Searching among crystals of space group Imm2 for a wanted maximum lasting d-shell moment

There are 11 crystals of space group Imm2 to choose from. The target is a maximum lasting d-shell moment of 0.33 μB, with a tolerance of 0.08 μB. The candidates are calculated one after another with PBEsol+DMFT in w2dynamics. The crystal structures had been relaxed with r2SCAN before these calculations. DMFT describes the paramagnet at 600 K. Earlier calculations give the maximum instantaneous d-shell moment for every candidate. We collect them in the following table.

| candidate | max. instantaneous moment of a d shell (μB) |
|---|---|
| ZrMo2CN2 | 1.74 |
| NaLi2Lu3Rh3Sb3 | 1.13 |
| TaNbAs2 | 1.73 |
| InFe6Pb5 | 2.45 |
| Mn2CdSe2S | 4.83 |
| ZrV2CN2 | 1.82 |
| HfWMoN3 | 1.68 |
| Ir3Ru | 1.58 |
| BaSrRu2O6 | 1.83 |
| InFe2Pb | 2.41 |
| Fe2Ni4Ir3 | 2.55 |

We use a trend to guide the search. For crystals of space group Imm2, earlier results link a larger maximum instantaneous d-shell moment to a larger maximum lasting d-shell moment in most cases.

The first crystal to be calculated is ZrMo2CN2. It gives 0.16 μB.

This is too low. The next choice is BaSrRu2O6, which has a larger maximum instantaneous d-shell moment of 1.83 μB. Its result is 1.15 μB.

This result is too high. So the next candidate should have a smaller maximum instantaneous d-shell moment. I chose ZrV2CN2, with a maximum instantaneous d-shell moment of 1.82 μB. It gives 0.46 μB.

After three runs, no matching crystal was found. The search rule and the earlier results set the expected maximum instantaneous d-shell moment between 1.74 μB and 1.82 μB. However, no untried candidate has a maximum instantaneous d-shell moment in this interval. The nearest result belongs to ZrV2CN2, with a value of 0.46 μB.